Among 12 crystals that contain nitrogen, one with a band gap of 1.0 eV, within 0.2 eV, is sought. Calculations use G0W0@HSE06 in VASP, one candidate per run. Structures: relaxed in advance with HSE06, not with the method used for these values. The mean atomic mass of each candidate is already known and is listed below.

```
candidate	structure	mean atomic mass (u)
MgZnC2N4	P2/m	21.22
MgZn3C4N8	R-3m	23.78
AlGa2N3	P3m1	34.74
YN	rock salt	51.46
InAlN2	P3m1	42.45
GaBN2	R3m	27.14
MgCN2	R-3m	16.08
Sc2InN3	C2/c	41.13
HfSi5N8	I-4	30.78
Sc2AlN3	I4/mmm	26.49
ScBN2	R3m	20.95
Sc2GaN3	C2/c	33.61
```

The choice of candidate follows a trend seen in earlier results for crystals that contain nitrogen. There, a higher mean atomic mass mostly comes with a smaller band gap.

First run: MgCN2, giving 6.7 eV. To bring the value down, a crystal with a higher mean atomic mass is taken: InAlN2, at 42.45 u. Its result is 2.5 eV. The result is above the target, so the next candidate has a higher mean atomic mass: YN, at 51.46 u. It gives 1.1 eV. The target of 1.0 eV is met by this crystal, and the search stops here.